Screening crystals of space group I-4 for a target mean nearest-neighbour distance

Which of 10 crystals of space group I-4 has a mean nearest-neighbour distance of 1.905 Å, within 0.040 Å? The mean nearest-neighbour distance is calculated with PBEsol in VASP for one candidate at a time. Candidates and their known mean atomic mass:

| candidate | mean atomic mass (u) |
|---|---|
| CsAs4F13 | 37.8 |
| MgCdGe2P4 | 50.7 |
| HfSi4GeN8 | 34.0 |
| ZrHfTa2O8 | 63.3 |
| MgZnGe2Sb4 | 90.2 |
| Si5CN8 | 18.9 |
| GaNO4 | 24.6 |
| ZnCu2PbSe4 | 89.4 |
| HfGe5Pb4 | 137.0 |
| BeAg2PbSe4 | 93.5 |

Earlier results for crystals of space group I-4 show that those with a higher mean atomic mass mostly have a larger mean nearest-neighbour distance. This guides the choice of candidates.

The first candidate is ZrHfTa2O8, with a mean nearest-neighbour distance of 2.008 Å.

Too high. Next is MgCdGe2P4, with the lower mean atomic mass of 50.7 u, giving 2.383 Å.

The result for MgCdGe2P4 moved away from the target, against the rule of thumb. Mean atomic mass is not all that counts. The search continues. A candidate with a lower mean atomic mass should bring the value down. The next one is GaNO4, whose mean atomic mass is 24.6 u, and it gives 1.460 Å.

A straight line through the last two results puts the target at a mean atomic mass of about 37.2 u. Nearest among those left: CsAs4F13 (37.8 u), giving 1.885 Å.

This crystal satisfies the search for 1.905 Å. Total: four runs.